Finding a target electron affinity among films that contain zinc

There are 11 films that contain zinc to choose from, and the goal is an electron affinity of 3.1 eV within 0.1 eV. Candidates are calculated in turn with PBE+D3(BJ) in Quantum ESPRESSO. The crystal structures were relaxed with PBE beforehand, and these calculations use those geometries. The band gap of each candidate is already known from earlier calculations:

```
candidate           crystal structure                     film  band gap (eV)
Zn2TeSe(11-20)                   P3m1                    4.2 Å          2.651
ZnSe(10-10)                  wurtzite                   14.0 Å          1.538
ZnSnN2(11-20)                     R3m                    6.8 Å          0.271
ZnCdHgTe3(010)                   Imm2                   11.4 Å          0.893
ZnSnO3(100)                      C2/m                   19.0 Å          0.568
Zn3Se2O(10-10)                      –   10 Å, O at the surface          0.919
Zn3TeSe2(10-10)                     –  10 Å, Te at the surface          1.087
ZnCd2S3(100)                    I-4m2                    8.1 Å          1.775
Mg2Zn8Te5S5(11-20)                  –   8 Å, Te at the surface          2.273
MgZnO2(11-20)                    P3m1                    6.6 Å          2.229
ZnGeN2(100)                    Pna2_1                   13.8 Å          1.008
```

For films that contain zinc, earlier results link a larger band gap to a smaller electron affinity in most cases. This is used to pick the next candidate. The search begins with ZnCdHgTe3(010), which gives 4.2 eV. The result is above the target, so I moved to a crystal with a larger band gap, namely MgZnO2(11-20) at 2.229 eV. It gives 3.6 eV. Too high. The next candidate is Zn2TeSe(11-20), whose band gap is larger at 2.651 eV, and it gives 3.1 eV. With this result inside the tolerance, the search is complete after three runs.